## Which biaxial strain in the (010) plane gives HfTi5N6 (C2/m) the wanted volume per atom

For HfTi5N6 (C2/m), we vary the biaxial strain in the (010) plane and calculate the volume per atom with LDA in VASP until it meets 9.595 Å³, within 0.020 Å³. The search is limited to the settings -0.8, 0, +0.8 and +1.6 %.

The search begins at 0 %, with a result of 9.489 Å³. Because stretching a crystal usually gives it more volume, a result that is too low points to +1.6 % as the next setting. That run gives 9.702 Å³. A straight line through the two latest results meets the target near +0.80 %, so the next run uses +0.8 % and returns 9.595 Å³. That is within the tolerance, which ends the search after three runs.